# Which of the crystals that contain nitrogen meets the density requirement

We look for a crystal with a density of 8.0 g/cm³, within 0.1 g/cm³, among 12 crystals that contain nitrogen. Candidates are calculated one at a time with LDA, using CP2K.

The following table gives the mean atomic mass of every candidate. These values are known beforehand.

```
candidate,mean atomic mass (u)
YAl2GaN4 (P3m1),33.6
GaAlN2 (Pmma),31.2
Al3InN4 (P-43m),31.5
Al2GaInN4 (P-42m),36.8
GaB3Sb2N2 (P3m1),46.7
AlBPN (I2_12_12_1),20.7
Ga3InAsN3 (Cm),55.1
Si5SnN8 (Pm),26.5
Ga2PN (R-3m),46.1
InB7N8 (Imm2),18.9
BiSbN2O (Cc),75.0
GaAlN2 (Cmmm),31.2
```

In earlier results for crystals that contain nitrogen, the mean atomic mass and the density mostly rise together, so that a higher mean atomic mass tends to mean a higher density. The candidates are picked with this in mind. First, AlBPN is calculated, giving 3.1 g/cm³. That is too low. A candidate with a higher mean atomic mass is needed, so Ga3InAsN3 (55.1 u) comes next and gives 6.3 g/cm³. A linear estimate from the last two results places the target near a mean atomic mass of 73.4 u. The closest remaining candidate is BiSbN2O (75.0 u), which gives 8.0 g/cm³. This is the crystal the search was looking for.